At which strain along [1-100] under uniaxial stress does the transverse strain of GaAlN2 (R3m) reach 0.21 %, within 0.03 %? Calculations with PET-OMAD-S+D3(BJ) in UPET 0.3.1 answer this. Calculations are available only at -1, -0.5, +0.5 and +1 %.

The search starts at +1 %. This gives -0.25 %. The last result was too low. In general, a crystal that is stretched in one direction usually shrinks across it. This led to -0.5 % as the next setting, with a result of 0.13 %. A straight line through the last two runs reaches the target at about -0.82 %. The nearest available setting is -1 %. It gives 0.26 %. The search ended without a suitable setting. The settings -1 % and -0.5 % are neighbours, and the target lies between their results. Neither result is within the tolerance. The closest is -1 %, with 0.26 %. Linear interpolation places the target of 0.21 % at about -0.81 %.